How the thickness of a film with (11-20) faces controls the surface energy of AlBAsN (R3m)

The task is to find the thickness of a film with (11-20) faces at which AlBAsN (R3m) has a surface energy of 1.223 J/m², to within 0.004 J/m², using calculations with PBEsol in GPAW. You are limited to the settings 4.9, 6.5, 8.1 and 9.8 Å, and no runs can be made at values in between.

Our first run is at 8.1 Å, and it comes out at 1.216 J/m². Because the result is too low and a single run says nothing about the direction, we add a run at 4.9 Å. The result is 1.330 J/m². The target now lies between the results at 4.9 Å and 8.1 Å, so we try 6.5 Å, which lies between them. It gives 1.225 J/m². That is close enough to the target of 1.223 J/m², and the search stops after three runs.

The table below lists every run described above, in the order in which it was carried out.

```
thickness (Å)  surface energy (J/m²)
8.1                            1.216
4.9                            1.330
6.5                            1.225
```